This search looked for the shear strain between [11-20] and [1-100] that brought the band gap of SiGe5N8 (R-3m) to 1.59 eV, with a tolerance of 0.05 eV, using PBEsol in GPAW. Calculations could be carried out only at 0, +2.25, +4.5 and +6.75 %.

The first run, at 0 %, gave 2.11 eV. A value that was too high came from the first run, which had used the setting at the end of the range. The search therefore continued with +4.5 % on the only side left, and this run gave 1.74 eV. A straight line through the last two runs reached the target at about +6.3 %. The nearest setting available was +6.75 %, which gave 1.48 eV. The workflow stopped without success. Neither +4.5 % nor +6.75 %, adjacent among the available settings, gave a result within the tolerance, although the target of 1.59 eV lay between them. +6.75 % was the closer, giving 1.48 eV. A linear estimate put the matching setting at about +5.8 %.

All runs were recorded in the following table in the sequence in which they were made.

```json
[
  {"strain (%)": 0, "band gap (eV)": 2.11},
  {"strain (%)": 4.5, "band gap (eV)": 1.74},
  {"strain (%)": 6.75, "band gap (eV)": 1.48}
]
```